**Which biaxial strain in the (001) plane gives the target electronic permittivity for Zn2SeS (P-4m2)**

The target was an electronic permittivity of 6.622 for Zn2SeS (P-4m2), with a tolerance of 0.004, and the setting to find was the biaxial strain in the (001) plane. All runs used PBE in VASP. The calculations could only be run at 0, +1, +2 and +3 %.

Starting at 0 %, I got 6.612.

The result from the first run, made at an end setting, was too low. Because no setting existed past that end, the search could only continue in one direction, and +2 % gave 6.664.

Since the target fell between the values at 0 % and +2 %, I tried +1 %, which lies in between. That gave 6.634.

In the end there was no suitable setting. The target of 6.622 fell between the results of 0 % and +1 %, adjacent settings whose values both lay outside the tolerance. The nearer one was 0 %, with 6.612, and a linear estimate placed the target near +0.5 %.